### Finding the right Fermi velocity among crystals of three elements

We look for a crystal with a Fermi velocity of 4.06 ×10⁵ m/s, within 0.10 ×10⁵ m/s, among 8 crystals of three elements, calculating one candidate after another with rev-vdW-DF2 in VASP 6.6.1. Each structure had first been relaxed with LDA, a separate method from that used for the calculations themselves. For every candidate, the mean atomic mass is known in advance:

| candidate | structure | mean atomic mass (u) |
|---|---|---|
| LiTiS2 | P-3m1 | 29.73 |
| SiPbAs2 | P3m1 | 96.28 |
| LiVS2 | P-3m1 | 30.50 |
| MnAl2Ni | P4/mmm | 41.90 |
| ZnSiAs2 | P3m1 | 60.83 |
| SiSnAs2 | P3m1 | 74.16 |
| LiFeS2 | P-3m1 | 31.73 |
| CdSiAs2 | P3m1 | 72.58 |

Previous results for crystals of three elements suggest a useful rule: where the mean atomic mass is higher, the Fermi velocity is mostly higher too. The search makes use of this.

First up is SiPbAs2: its Fermi velocity comes out at 6.38 ×10⁵ m/s.

The last result is too high. Going to a lower mean atomic mass means ZnSiAs2, with 60.83 u, and its result is 4.13 ×10⁵ m/s.

That settles it: this is the crystal that meets the target of 4.06 ×10⁵ m/s.